We searched for the biaxial strain in the (001) plane that brought the band gap of KLaZrTiO6 (I-4) to 2.326 eV, within 0.020 eV, using LDA calculations performed with Quantum ESPRESSO. The geometries used here were taken from earlier relaxations with r2SCAN. The grid of settings comprised -1.5, 0, +1.5 and +3 % only.

The first run, at 0 %, gave 2.577 eV. Since the value was above the target and one run gave no indication of direction, a second calculation was performed at -1.5 %, yielding 2.711 eV.

From the last two points, a linear estimate put the target at roughly +2.8 %. The closest setting, +3 %, was used next and gave 2.333 eV. This lay close enough to the target of 2.326 eV, and the search stopped after three runs.